### Finding the pressure that gives W (bcc) the wanted volume per atom

The task was to determine the pressure that brings the volume per atom of W (bcc) to 15.580 Å³ within 0.030 Å³. I used PET-OMat-S in UPET for this. The calculations can only be carried out at 0, 4, 8 and 12 GPa, so the answer is limited to these settings.

At 0 GPa, the first calculation gave 16.168 Å³. With the result too high, I relied on the fact that pressure lowers the volume per atom. That points towards 4 GPa, which gave 15.954 Å³.

A linear estimate from the last two runs places the target at about 11.0 GPa. I ran the nearest available setting, 12 GPa, and obtained 15.570 Å³. As this is within the tolerance, no further runs were needed. The search took three runs in total.